**Crystals of space group R3 that contain nitrogen selected by their density**

The aim is to find, among 14 crystals of space group R3 that contain nitrogen, a crystal with a density of 4.52 g/cm³, allowing 0.20 g/cm³. Calculations with PBE in VASP 6.6.1 are done for one candidate after another. For every candidate, the mean atomic mass is known in advance and is given in the following table.

| candidate | mean atomic mass (u) |
|---|---|
| Al5InN6 | 27.81 |
| AlIn5N6 | 57.09 |
| Al4GaInN6 | 31.38 |
| Hf3Ge3N8 | 61.82 |
| AlB2N3 | 15.10 |
| Zr6PC2N | 61.63 |
| AlGa2N3 | 34.74 |
| Sc2AlN3 | 26.49 |
| AlIn2N3 | 49.77 |
| AlB5N6 | 13.76 |
| Y2Sc3GaN6 | 38.87 |
| Ga2InN3 | 49.38 |
| Sc3Al2GaN6 | 28.55 |
| Hf3Si3N8 | 52.27 |

The choice of candidates is guided by earlier results for crystals of space group R3 that contain nitrogen, in which a higher mean atomic mass usually came with a higher density. We begin with AlB2N3, for which the calculation gives 3.34 g/cm³. Being below the target, this result leads us to Al5InN6, which has a higher mean atomic mass of 27.81 u. The calculation returns 4.04 g/cm³. From a linear estimate based on the last two results, the target should lie at a mean atomic mass near 36.53 u. The nearest remaining candidate, AlGa2N3 at 34.74 u, gives 5.07 g/cm³. Fitting a straight line to the last two results places the target at a mean atomic mass of about 31.04 u. Among those left, Al4GaInN6 with 31.38 u comes closest, and the calculation returns 4.48 g/cm³. That crystal meets the target within the tolerance, so the search concludes here, having taken four runs.